The biaxial strain in the (100) plane at which the minimum optical phonon frequency of CaClF (P4/nmm) reaches 104.51 cm⁻¹, within 0.90 cm⁻¹, was sought by calculations at the PBE level with Quantum ESPRESSO 7.5. For this search, computations are limited to the settings 0, +1.2, +2.4 and +3.6 %.

A first calculation was made at 0 %, yielding 123.35 cm⁻¹.

A value above the target was obtained in the first run, which used a setting at one end of the range. The search is therefore continued on the one remaining side, with +2.4 %. The result is 111.62 cm⁻¹.

The last two results, joined by a straight line, place the target at about +3.9 %. At +3.6 %, the nearest setting available, 104.62 cm⁻¹ was obtained.

The target of 104.51 cm⁻¹ is thus met within the tolerance, and the search is ended after three runs.